Dependence of the density of Co (hcp) on biaxial strain in the (0001) plane

The biaxial strain in the (0001) plane is varied until the calculated density of Co (hcp) comes within 0.020 g/cm³ of 9.544 g/cm³. All runs use PBEsol in Quantum ESPRESSO. No settings other than -1.6, -0.8, 0, +0.8 and +1.6 % are accessible to calculation.

The first run, at 0 %, gives 9.448 g/cm³. At this stage the result was too low. It is known that stretching a crystal usually lowers its density. Accordingly, the search moved to -0.8 %, where the calculated value was 9.556 g/cm³. As this is within the tolerance of the target value, no further runs were made. The search required two runs.